The question is at which biaxial strain in the (010) plane the strain normal to the plane of ZrHf2Al (Pmm2) reaches -0.700 %, within 0.100 %. I answered it with PBE calculations in CP2K 2026.2. The set of possible settings is fixed: -1.6, -0.8, +0.8 and +1.6 %.

At +1.6 %, the first calculation gives -1.418 %.

So far the value is too low. The next setting follows from the fact that a crystal that is stretched in a plane usually gets thinner across it, which points to +0.8 %. Its result is -0.702 %.

That is within the tolerance, so the search stops here.